The task is to pick out, among 8 crystals of space group R3m that contain sulfur, one with an effective hole mass of 0.37 mₑ, within 0.01 mₑ. Each candidate is calculated in turn with PBE in CP2K.

Previous calculations supply the starting point here, namely the minimum direct gap of each candidate:

| candidate | minimum direct gap (eV) |
|---|---|
| AgSbS2 | 0.992 |
| KScTeS | 1.315 |
| Zn4CdS5 | 1.461 |
| GeSnSeS | 0.333 |
| Zn2Cd2HgS5 | 0.584 |
| Hf4SeS7 | 0.585 |
| Zn4HgS5 | 0.822 |
| CdSn4Te2S3 | 0.685 |

Past results for crystals of space group R3m that contain sulfur suggest that a larger minimum direct gap mostly comes with a larger effective hole mass. The search leans on that tendency when picking candidates.

The first candidate is Zn4CdS5, and its effective hole mass comes out at 0.52 mₑ. That is too high, so the next candidate should have a smaller minimum direct gap: AgSbS2, with 0.992 eV. It gives 0.68 mₑ. The result for AgSbS2 does not follow the rule of thumb and ends up further from the target. Clearly the minimum direct gap is not everything, and the search proceeds. Being too high, the result points towards a smaller minimum direct gap, so Zn2Cd2HgS5 is tried next. Its minimum direct gap is 0.584 eV, and it yields 0.29 mₑ. Drawing a straight line through the two latest results suggests a minimum direct gap of roughly 0.668 eV. The nearest remaining candidate is CdSn4Te2S3, at 0.685 eV, which yields 0.38 mₑ. With that, the target of 0.37 mₑ is met within the tolerance, and the search has found its crystal after four runs.